# Tuning the density of WMoSe2S2 (P-6m2) by biaxial strain in the (0001) plane

Using PBE+D3(BJ) in the unnamed plane-wave code, I searched for the biaxial strain in the (0001) plane at which WMoSe2S2 (P-6m2) has a density of 7.086 g/cm³, within 0.020 g/cm³. My runs can be set up at 0, +1.2, +2.4 and +3.6 % and nowhere else.

My first run was at 0 %, and the result is 7.502 g/cm³. The current value is too high. From physics, stretching a crystal usually lowers its density. The next setting is therefore +1.2 %, and there the value is 7.356 g/cm³. Taking the last two runs and joining them by a straight line gives about +3.4 % for the target. Running +3.6 %, the closest available, gives 7.082 g/cm³. This is within the tolerance, so I ended the search here.